This search goes through 11 crystals of space group Amm2 to find one with a Debye temperature of 146.80 K, within 20.00 K. The Debye temperature is calculated for one candidate at a time, using PET-MAD-S 1.6 in UPET 0.3.1.

For each candidate, the volume per atom is already known from earlier calculations:

| candidate | volume per atom (Å³) |
|---|---|
| Y2GaIn2As | 23.26 |
| Ti4Ta2WMoSi8 | 14.77 |
| CdHg3SeS3 | 26.82 |
| PdPtGe | 15.33 |
| Hf3Ti3Si4 | 16.60 |
| Al5GaN6 | 9.99 |
| Ta2W3MoN6 | 10.34 |
| Hf3Nb5C7N | 11.60 |
| TiTaAl3Ag | 16.20 |
| Th3AlGa2Rh3 | 20.40 |
| LiAg3Pd2H4 | 11.17 |

Earlier results for crystals of space group Amm2 show that those with a larger volume per atom mostly have a lower Debye temperature. We use that to pick the next candidate.

1. The first candidate is Al5GaN6, and its Debye temperature comes out as 844.42 K.
2. That is too high, so we pick a crystal with a larger volume per atom next: CdHg3SeS3, whose volume per atom is 26.82 Å³. It gives 154.40 K.

This one is close enough to 146.80 K: CdHg3SeS3 gives 154.40 K. That makes two runs altogether.